**A target defect formation energy among tin vacancies**

Among 10 tin vacancies, the aim is one with a defect formation energy of 3.386 eV, give or take 0.300 eV. The defect formation energy is calculated with MACE-MPA-0+D3(BJ) in MACE 0.3.16 for one candidate after another.

The table below lists the outward shift of the neighbours of each candidate, taken from earlier calculations.

```
candidate  crystal structure                                       defect  mean outward shift of neighbours (Å)
Si2SnC3                 P3m1                 Sn vacancy, cell of 23 atoms                                −0.084
Ba2TiSnO6               Amm2                 Sn vacancy, cell of 39 atoms                                 0.108
ZrSnS4                  P3m1                 Sn vacancy, cell of 23 atoms                                −0.245
SnPbO3                  Cmcm                 Sn vacancy, cell of 29 atoms                                 0.270
SnSiO4                  Cmmm                 Sn vacancy, cell of 23 atoms                                 0.099
Si5SnC6                 P3m1                 Sn vacancy, cell of 47 atoms                                −0.157
Sn2Se3S                 P3m1  Sn vacancy (next to 6 Se), cell of 23 atoms                                −0.040
Sn2I3Br                 P3m1   Sn vacancy (next to 6 I), cell of 23 atoms                                −0.052
GeSn3O8                 P2/m   Sn vacancy (site 1 of 2), cell of 47 atoms                                 0.022
Cd2SnO4               spinel                 Sn vacancy, cell of 27 atoms                                 0.198
```

Among tin vacancies, a larger outward shift of the neighbours has mostly gone together with a higher defect formation energy in earlier results, and that pattern guides the search. To begin, the Sn vacancy in SnPbO3 is calculated. Its defect formation energy is 7.384 eV. Above the target, then. Next in line is the Sn vacancy in SnSiO4, chosen for its smaller outward shift of the neighbours of 0.099 Å, and it gives 8.986 eV. The rule of thumb fails for the Sn vacancy in SnSiO4, whose result moves away from the target. Something besides outward shift of the neighbours matters, so more candidates follow. Since the value is above the target, the Sn vacancy in Si5SnC6 follows, its outward shift of the neighbours of −0.157 Å being smaller. It returns 2.591 eV. By a linear estimate from the last two results, the target lies near an outward shift of the neighbours of −0.125 Å. The closest remaining candidate is the Sn vacancy in Si2SnC3, at −0.084 Å, which yields 3.518 eV. This is the crystal the search was looking for, found after four runs.